# Screening crystals that contain cadmium for a prescribed band gap

Which of 12 crystals that contain cadmium has a band gap of 0.498 eV, within 0.040 eV? Candidates are calculated one at a time with WC in Elk 10.4.9. The crystal structures had been relaxed beforehand with a different method, PBE. Below, each candidate is listed with its known mean atomic mass.

```
candidate          structure  mean atomic mass (u)
Cd2HgTe2Se              P3m1                126.60
ZnCdHgTe3               P3m1                126.86
CdS              zinc blende                 72.23
Cd2BiCl                P-6m2                117.31
Cd2SeS                  P3m1                 83.96
KCdF3       cubic perovskite                 41.70
CdSe             zinc blende                 95.69
TiCd                  P4/nmm                 80.14
MgCdTe2                 P3m1                 97.98
Cd4SeS3                P-43m                 78.10
ZnCdSeS                 P3m1                 72.21
CdTe             zinc blende                120.00
```

Among crystals that contain cadmium, a higher mean atomic mass mostly goes with a smaller band gap. This is known from earlier results. We use it to choose the next candidate. Candidate 1 is KCdF3. Its band gap is 2.973 eV. Since the value is too high, CdTe is taken next for its higher mean atomic mass of 120.00 u. The result is 0.476 eV. The crystal therefore meets the target. No further candidates were examined.